### Searching crystals of space group R3m for a target band gap

The task is to find, among 14 crystals of space group R3m, one with a band gap of 3.902 eV ± 0.200 eV. Candidates are calculated one by one with HSE06 in VASP. The structures were relaxed with r2SCAN before these calculations. The mean atomic mass of each candidate is listed below. These values are already known.

```
candidate   mean atomic mass (u)
Cd5TeSeS3                   86.5
HgCdTe2                    142.1
AlIn3Sb3N                   93.8
ZnAlGaO4                    32.3
CsKNb2O6                    45.4
AlGaAsP                     50.7
ZnCd3Te3Se                 108.0
BaAsH                       71.1
In5As3P2                    86.1
CdGeTeS                     86.2
Ge4SnTe2S3                  76.1
BiSb7                      132.7
HfTiPb2O6                   73.7
ZnSnN2                      53.0
```

For crystals of space group R3m, earlier results link mean atomic mass and band gap. A higher mean atomic mass usually comes with a smaller band gap. The next candidate is chosen on this basis.

The first calculation, for BaAsH, gives 1.332 eV.

Since this falls short of the target, the search moves to a lower mean atomic mass. ZnAlGaO4 has 32.3 u and gives 3.779 eV.

Its value meets the target of 3.902 eV. This is the crystal that was looked for.